### Searching among lithium-doped crystals that contain oxygen for a given substitution energy

Worked exercise: from a list of 11 lithium-doped crystals that contain oxygen, identify one with a substitution energy of 4.623 eV, give or take 0.400 eV. The calculations use HSE06 in the unnamed plane-wave code and are done one by one.

Earlier calculations have provided the change in volume per atom for every candidate. These are collected in the following table.

| candidate | crystal structure | defect | change in volume (%) |
|---|---|---|---|
| Sr2Cu3O5 | Cmmm | Li-doped, cell of 40 atoms | -1.119 |
| CoPtO2 | R-3m | Li-doped, cell of 28 atoms | -0.926 |
| BiFeO3 | R3c | Li-doped, cell of 40 atoms | -2.111 |
| SrTiO3 | I4/mcm | Li-doped, cell of 40 atoms | 1.146 |
| SrCu2O3 | Cmmm | Li-doped, cell of 36 atoms | -0.354 |
| IrO2 | P4_2/mnm | Li-doped, cell of 24 atoms | -1.053 |
| GeO2 | P3_121 | Li-doped, cell of 27 atoms | 4.094 |
| In2O3 | R-3c | Li-doped, cell of 30 atoms | 0.327 |
| InGaZnO4 | R3m | Li-doped, cell of 49 atoms | -0.015 |
| Ca2CuO3 | Immm | Li-doped, cell of 30 atoms | -0.759 |
| PbTiO3 | P4mm | Li-doped, cell of 30 atoms | 1.918 |

Earlier results for lithium-doped crystals that contain oxygen show that those with a larger change in volume per atom mostly have a higher substitution energy. We use this to guide the choice.

The search opens with Li-doped GeO2, which gives 7.067 eV. Too high, so a smaller change in volume per atom is wanted. We take Li-doped PbTiO3 (1.918 %), which yields 8.798 eV. Against expectation, Li-doped PbTiO3 moves us away from the target, so the change in volume per atom alone cannot guide the choice. We go on. To bring the value down, we move to Li-doped In2O3, whose change in volume per atom of 0.327 % is smaller. Its result is 4.584 eV. With this result we have found the crystal sought, and the search ends.